Question: at which biaxial strain in the (001) plane does the volume per atom of FeSi (P2_13) reach 10.812 Å³, within 0.020 Å³? Calculations with r2SCAN in VASP answer it. Only the settings -0.8, 0, +0.8 and +1.6 % are available for runs.

At +1.6 % the first run gives 10.918 Å³. 0 % is chosen next, because the value is too high and stretching a crystal usually gives it more volume. It gives 10.681 Å³.

Drawing a straight line through the last two results puts the target near +0.88 %. The run at +0.8 %, the nearest setting, gives 10.799 Å³. The target 10.812 Å³ is met within the tolerance, and the search ends.